The task: find among 8 crystals of space group Cm one whose minimum direct gap is 4.682 eV, within 0.200 eV. I worked through the candidates one at a time with r2SCAN in VASP 6.6.1.

Here is the formation energy of each candidate, as found in earlier calculations.

```
candidate    formation energy (eV/atom)
Y2SiSnO7                         -3.110
MgCd4Te4S                        -0.692
Al2InBP4                         -0.336
Y2SiGeO7                         -3.211
Ge4Sn3Te6Se                      -0.145
K3TaNb2O9                        -2.783
Ga2B3P2N3                        -0.411
Cd5PbSe3S3                       -0.704
```

To pick the next candidate, I leaned on a pattern seen in earlier results for crystals of space group Cm: where the formation energy is higher, the minimum direct gap is mostly smaller.

I started with Ge4Sn3Te6Se, which gives 0.453 eV.

Since the value is too low, I chose Y2SiGeO7, with a formation energy of -3.211 eV/atom, which is lower. The result is 5.108 eV.

The linear estimate from the last two results is a formation energy of about -2.930 eV/atom. K3TaNb2O9, with -2.783 eV/atom, is nearest among those left and gives 2.789 eV.

By a straight line through the last two points, the target should lie at a formation energy near -3.132 eV/atom. I chose Y2SiSnO7 (-3.110 eV/atom) and got 4.554 eV.

With this, the search is over: this crystal is the one I was after.